For Al4CuRu (P4/nmm), the question is which biaxial strain in the (001) plane gives a density of 4.438 g/cm³ within 0.008 g/cm³. It is answered with PW91 calculations, run in VASP 6.6.1. Calculations can be run only at the settings -2, -1, 0, +1 and +2 %, so the answer has to be taken from among these values.

A first run is made at −1 %. It gives 4.576 g/cm³. Here the value is too high, and stretching a crystal usually lowers its density. This points to 0 % as the next setting, which yields 4.537 g/cm³. Drawing a straight line through the two latest points puts the target at roughly +2.5 %. At +2 %, the nearest available setting, the result is 4.441 g/cm³. Since this falls within the tolerance, the search is complete after three runs.

For reference, all of these runs are collected in the following table in the order they were carried out.

```
strain (%)	density (g/cm³)
-1	4.576
0	4.537
2	4.441
```